Screening crystals that contain cadmium for a particular minimum direct gap

Among 13 crystals that contain cadmium, the search is for a crystal with a minimum direct gap of 1.08 eV, allowing 0.07 eV. Each candidate's minimum direct gap is computed in turn with r2SCAN+rVV10 in VASP 6.6.1. The atomic positions and cell shapes come from a prior relaxation at the PBEsol level. The mean atomic mass is already known for each candidate and is listed in the following table.

| candidate | structure | mean atomic mass (u) |
|---|---|---|
| Zn3CdHgS5 | R3m | 66.94 |
| CdSe | wurtzite | 95.69 |
| Cd2PbS3 | I-4m2 | 88.03 |
| Cd2PbS3 | Cc | 88.03 |
| V2CdO6 | C2/m | 34.48 |
| Cd4GeS6 | Cc | 64.97 |
| K2CdHgCl6 | P4/mmm | 60.39 |
| Be3CdO4 | Pm | 25.43 |
| CdF2 | fluorite | 50.14 |
| Cd5Se2S3 | R3m | 81.62 |
| In2CdTe4 | I-4 | 121.78 |
| Cd4HgTe5 | R3m | 128.82 |
| CdTe | P3_121 | 120.00 |

Previous results for crystals that contain cadmium reveal that the mean atomic mass and the minimum direct gap tend to move in opposite directions, those with a higher mean atomic mass mostly having a smaller minimum direct gap. This helps to narrow the search.

The first calculation, for CdF2, yields 4.19 eV.

With the value above the target, Cd4HgTe5 is chosen for its higher mean atomic mass of 128.82 u. Its result is 0.64 eV.

A linear estimate from the last two results gives a mean atomic mass of about 119.07 u. CdTe is nearest among those left. Its mean atomic mass is 120.00 u, and it gives 0.77 eV.

Linear estimation gives a mean atomic mass of about 98.97 u for the target. Among the candidates left, CdSe lies nearest at 95.69 u, and its result is 1.09 eV.

This crystal fulfils the requirement, and no further candidates need to be examined.